Which of 10 crystals of space group Pmm2 that contain selenium has a minimum direct gap of 0.275 eV, within 0.050 eV? We calculate the minimum direct gap one candidate at a time with LDA in GPAW 26.7.0. Structural relaxation was done separately, with r2SCAN.

For guidance, the known mean atomic mass of every candidate is listed here.

```
candidate   mean atomic mass (u)
ZnCdTeSe                    96.1
CdPbSeS                    107.7
Mg3HgSe2S2                  61.9
ZnCdSeS                     72.2
Cd4Te3Se                   113.9
MgCdSeS                     61.9
Pb8Se5S3                   134.3
Be3HgSe2S2                  56.2
Zn3HgSe2S2                  77.3
Zn3CdSe4                    78.1
```

Earlier results for crystals of space group Pmm2 that contain selenium show that those with a higher mean atomic mass mostly have a smaller minimum direct gap. This guides the choice of candidates.

We start with Mg3HgSe2S2, which gives 1.265 eV. Above target, so we choose a higher mean atomic mass. Cd4Te3Se (113.9 u) gives 0.252 eV. That matches the target of 0.275 eV, and the search among crystals stops here.